The target was a band gap of 1.706 eV for Mg2C (antifluorite), with a tolerance of 0.004 eV, and the setting to find was the thickness of a film with (111) faces. All runs used G0W0@r2SCAN in VASP. All structures had been relaxed with HSE06 first, and the calculations here were done on those. The calculations could only be run at 9.4, 12.5, 15.7 and 18.8 Å.

I started at 12.5 Å, which gave 1.655 eV.

This was too low. With only one result I could not tell which way to move, so the second run was at 15.7 Å, giving 1.708 eV. So the answer was 15.7 Å, where the value came out at 1.708 eV. In total the search needed two runs.